Target: an in-plane Young's modulus of 144.04 N/m, within 1.00 N/m, from a pool of 8 sheets that contain tin. Each run covers one candidate, using PET-MAD-S 1.6 in UPET.

From earlier calculations, the mean nearest-neighbour distance of every candidate is already known:

```
candidate   mean nearest-neighbour distance (Å)
GeSnO4                                    1.950
SnBi2Te4                                  3.106
ZnSnS2                                    2.420
Sn2Pb2Se3S                                2.700
GeSnSe4                                   2.611
GeSnTe4                                   2.865
GeSnS4                                    2.458
NbSnS4                                    2.497
```

The choice is guided by earlier results for sheets that contain tin: where the mean nearest-neighbour distance is larger, the in-plane Young's modulus is mostly lower.

Starting from ZnSnS2, the calculated in-plane Young's modulus is 66.02 N/m.

The value lies below the target. Next is GeSnO4, whose mean nearest-neighbour distance of 1.950 Å is smaller, and it gives 144.13 N/m.

This crystal is the one sought, so the search ends after two runs.